Searching crystals that contain palladium for a target maximum atomic spin moment

The task is to find which of 13 crystals that contain palladium has a maximum atomic spin moment of 0.735 μB, within 0.100 μB. The maximum atomic spin moment is calculated for one candidate at a time, with AM05 in SIESTA 5.4.2. Before these calculations, the structures had been relaxed with PBEsol.

Earlier calculations supply the density of states near the Fermi level. The table gives it for every candidate.

```
candidate,DOS within 0.2 eV of the Fermi level (states/eV per atom)
FeCoPd (P3m1),1.2
MnCo2Ni4Pd (Pmm2),1.6
AlFeNi3Pd3 (P-4m2),0.8
MnCo3Pd2Pt2 (Pmmm),1.5
Ni7Pd (Fm-3m),1.7
Co5Pd (P4/mmm),1.1
Fe2PdPt (Pmmm),0.6
MnFeCo3Pd3 (P4mm),1.0
MnFe3Pd2Pt2 (Pmmm),1.1
MnFePd6 (Fm-3m),0.8
Mn2PdPt (Pmmm),0.5
Ni5Pd3 (Pm),2.0
Fe3CoNiPd (Amm2),0.9
```

The candidates are crystals that contain palladium. For such crystals that contain palladium, earlier results link a higher density of states near the Fermi level with a smaller maximum atomic spin moment in most cases. The choice relies on this link.

1. The opening candidate is Mn2PdPt, with a result of 3.813 μB.
2. The result is too high. Next comes Ni5Pd3, with a higher density of states near the Fermi level of 2.0 states/eV per atom. Its value is 0.757 μB.

The target is met by Ni5Pd3, with 0.757 μB. In all, two runs were made.